A wanted formation energy within a set of crystals that contain zirconium

Among 12 crystals that contain zirconium, we look for a formation energy of -3.5432 eV/atom, within 0.1000 eV/atom. The formation energy of each candidate is calculated in turn, with PBEsol in VASP. From earlier calculations we already know the volume per atom of every candidate. These values are collected in the following table.

| candidate | volume per atom (Å³) |
|---|---|
| Zr3CN2 (C2/m) | 12.13 |
| Zr3Hf2O10 (I4/mmm) | 10.72 |
| ZrPt2GeN4 (Cm) | 13.44 |
| Sr3ZrTiO7 (I4mm) | 13.84 |
| Zr3Ti3Al2Ni (Amm2) | 17.78 |
| ZrC (R-3m) | 16.45 |
| ZrP (P6_3/mmc) | 18.15 |
| ZrHfNi4Si4 (Cmmm) | 13.32 |
| Zr2NbVO8 (Cmm2) | 11.78 |
| Zr2TiSiO8 (I-4m2) | 11.57 |
| SrZrAg2Sn2 (R3m) | 24.93 |
| SrZrSb2 (R-3m) | 29.12 |

We can use what is known about crystals that contain zirconium. In earlier results, those with a larger volume per atom mostly had a higher formation energy, and we choose the next candidate accordingly.

We start with Sr3ZrTiO7. Its formation energy is -3.2336 eV/atom. To bring the result down, we pick a crystal with a smaller volume per atom, namely Zr3CN2 at 12.13 Å³. The calculation gives -1.6629 eV/atom. The result for Zr3CN2 moved away from the target, against the rule of thumb. So volume per atom is not all that counts, and we carry on with the search. Since we are above the target, we move to a smaller volume per atom. The candidate is Zr3Hf2O10 (10.72 Å³), and it gives -3.5604 eV/atom. This crystal meets the target of -3.5432 eV/atom within the tolerance, so it is the one we were looking for. The search took three runs.